**A target transverse speed of sound among crystals of three elements**

The task was to identify, among 11 crystals of three elements, a crystal with a transverse speed of sound of 3.175 km/s ± 0.070 km/s. I calculated candidates one by one using PET-OMat-S in UPET 0.3.1.

From earlier calculations I already have the mean nearest-neighbour distance for every candidate, as shown in the following table.

```
candidate,structure,mean nearest-neighbour distance (Å)
Ni3PtSi4,Pm,2.32
Mg3CdS4,P-43m,2.48
Nb2Al3Pt,P6_3/mmc,2.63
PdPtSn2,P-3m1,2.77
Mg3HgS4,P3m1,2.48
Li2CuPb,F-43m,2.79
Ga2RhRu,P4/mmm,2.62
Zr3Hf2N5,Immm,2.26
Zr3Mo2N5,R-3m,2.23
Sc3Ga2N5,Immm,2.17
TaCo6W,P4/mmm,2.53
```

For crystals of three elements, earlier results show that a larger mean nearest-neighbour distance mostly goes with a lower transverse speed of sound, and I choose the next candidate on that basis.

Starting candidate: Sc3Ga2N5, result 4.201 km/s. Since the value exceeds the target, I took Mg3CdS4, whose mean nearest-neighbour distance is larger at 2.48 Å. The result was 2.619 km/s. The two latest results, joined by a straight line, point to a mean nearest-neighbour distance of roughly 2.37 Å. I chose Ni3PtSi4, whose mean nearest-neighbour distance of 2.32 Å is closest, and got 2.938 km/s. By a linear estimate from the last two results, the target corresponds to a mean nearest-neighbour distance near 2.20 Å. The closest candidate left is Zr3Mo2N5, at 2.23 Å. It gave 3.229 km/s. This crystal is the one I was looking for.